The aim was to find the strain along [1-100] under uniaxial stress for which InSe (R3m) has a transverse strain of -0.3 %, to a tolerance of 0.1 %. Calculations were carried out with rev-vdW-DF2 in VASP 6.6.1. Runs are available at -2, -1, +1 and +2 % and at no other settings.

The first calculation, at -2 %, gave 0.6 %. The value obtained so far was too high. Since a crystal that is stretched in one direction usually shrinks across it, the next run used -1 %, which gave 0.3 %. From a linear estimate through the last two runs, the target should be reached at roughly +1.0 %. At +1 %, the closest accessible setting, the value was -0.3 %. With this value inside the tolerance, the search was concluded.